Target: a mean nearest-neighbour distance of 2.3344 Å for Si (diamond), to within 0.0020 Å. Variable: biaxial strain in the (110) plane. Calculations: LDA, ABINIT 10.8.3. Calculations are available only at -1.5, -0.75, 0, +0.75 and +1.5 %.

The search begins at −0.75 % with a result of 2.3233 Å. The result is too low. The next setting, +0.75 %, was taken on the side indicated by the fact that stretching a crystal usually moves its atoms apart. It gave 2.3404 Å.

A straight line through the last two runs reaches the target at about +0.22 %. The nearest available setting is 0 %, which gives 2.3358 Å. This satisfies the tolerance for the target value 2.3344 Å, and the search ends after three runs.